## Among crystals of space group Cm that contain oxygen: a crystal with a specified density

This brief searches 10 crystals of space group Cm that contain oxygen for a density of 5.973 g/cm³ within 0.080 g/cm³. Candidates are calculated one by one with CHGNet 0.3.0 in the chgnet package. Known values of mean atomic mass for all candidates are as follows.

| candidate | mean atomic mass (u) |
|---|---|
| MgZn2Be2O5 | 25.3 |
| ZnCoO2 | 39.1 |
| Hf2WMoO10 | 56.9 |
| Ca2Fe2BrClO4 | 37.1 |
| Zn2CdO3 | 48.5 |
| MgZn4CdO6 | 41.2 |
| ZnCdO2 | 52.4 |
| Hf2TiVO8 | 48.6 |
| Hf2TiNbO8 | 52.1 |
| ZrTiN2O | 36.6 |

In crystals of space group Cm that contain oxygen, as earlier results show, a higher density mostly accompanies a higher mean atomic mass. The search uses this as a guide.

The first candidate is Hf2WMoO10, with a density of 6.664 g/cm³.

That is too high. The next candidate has a lower mean atomic mass: Hf2TiVO8 (48.6 u), which gives 6.031 g/cm³.

That matches the target of 5.973 g/cm³ within the tolerance, so this is the crystal looked for, found after two runs.